For HfWO4 (Pc), the biaxial strain in the (001) plane was sought at which the density equalled 10.003 g/cm³ to within 0.007 g/cm³. The density was calculated with MACE-MPA-0 using MACE. Runs were possible only at the following settings: -0.5, 0, +0.5 and +1 %.

The first run, at 0 %, gave 10.053 g/cm³. The current value was too high, and because stretching a crystal usually lowers its density, the search turned to the side this implied. At +0.5 % the result was 10.007 g/cm³. This met the target of 10.003 g/cm³ within the tolerance, and no further runs were made.